Calculations with PBEsol, run in the unnamed code, are made one candidate at a time to find which of 12 crystals of space group Pmm2 that contain nitrogen reaches a mean nearest-neighbour distance of 2.1890 Å, within 0.0070 Å. The candidates and their known values of the mean atomic mass are given below.

```json
[
  {"candidate": "AlGaPN", "mean atomic mass (u)": 35.4},
  {"candidate": "HfNbN2", "mean atomic mass (u)": 74.9},
  {"candidate": "Al3InN4", "mean atomic mass (u)": 31.5},
  {"candidate": "Hf3Nb5N8", "mean atomic mass (u)": 69.5},
  {"candidate": "NbWCN", "mean atomic mass (u)": 75.7},
  {"candidate": "GaInAsN", "mean atomic mass (u)": 68.4},
  {"candidate": "HfTi2TaN4", "mean atomic mass (u)": 63.9},
  {"candidate": "GaIn3Sb3N", "mean atomic mass (u)": 99.2},
  {"candidate": "Hf3V5N8", "mean atomic mass (u)": 56.4},
  {"candidate": "Hf3Ta5N8", "mean atomic mass (u)": 97.0},
  {"candidate": "Al2In2P3N", "mean atomic mass (u)": 48.8},
  {"candidate": "AlAsPN", "mean atomic mass (u)": 36.7}
]
```

The choice here is guided by earlier results for crystals of space group Pmm2 that contain nitrogen: a higher mean atomic mass mostly comes with a larger mean nearest-neighbour distance. We start with NbWCN, which gives 2.1797 Å. To bring the value up, the search moves to a higher mean atomic mass. With 97.0 u, Hf3Ta5N8 is chosen, and it gives 2.1934 Å. This crystal meets the target within the tolerance, which ends the search after two runs.